Finding the pressure that gives Si5GeC6 (P3m1) the wanted lattice parameter c

Question: at which pressure does Si5GeC6 (P3m1) reach a lattice parameter c of 15.540 Å, to within 0.007 Å? The answer comes from GFN1-xTB calculations run in tblite. The available runs cover 0, 2, 4 and 6 GPa, and nothing in between or beyond.

At 0 GPa, the first result is 15.689 Å. The value so far is too high. Since pressure usually shortens the lattice parameters, the next setting to try is 4 GPa, which gives 15.590 Å.

Drawing a straight line through the last two results puts the target near 6.0 GPa. The nearest setting we can use is 6 GPa, with a result of 15.543 Å. That result is within the tolerance, which ends the search.